The biaxial strain in the (0001) plane is sought at which MgZn2O3 (P3m1) has a volume per atom of 11.946 Å³, with a tolerance of 0.010 Å³. Calculations with PBEsol in VASP 6.6.1 decide the question. Only the settings -0.75, 0, +0.75 and +1.5 % can be computed.

At 0 % the calculation yields 11.863 Å³. The current result is too low, and stretching a crystal usually gives it more volume. The search therefore moves to +1.5 %. Result: 12.012 Å³. Assuming a straight line through the last two results, the target lies near +0.84 %. The run is made at the closest available setting, +0.75 %, and gives 11.942 Å³. The tolerance is met, and no further runs are needed. The search took three runs.